# Adjusting the pressure to obtain the required volume per atom in MgZn4O5 (I-4m2)

Using LAMMPS 22 Jul 2025 with rigid-ion Morse, a series of runs is made to locate the pressure at which the volume per atom of MgZn4O5 (I-4m2) matches 11.220 Å³ to within 0.030 Å³. Only the settings 0, 2.5, 5 and 7.5 GPa are available for these runs.

A first calculation at 0 GPa returns 11.746 Å³. The value so far is too high. Since pressure lowers the volume per atom, the next setting lies on the side this indicates, and 2.5 GPa gives 11.553 Å³. The last two points, joined by a straight line, meet the target at around 6.8 GPa. Taking the nearest available setting, 7.5 GPa, the result is 11.221 Å³. This is within tolerance of the target, so the search ends here.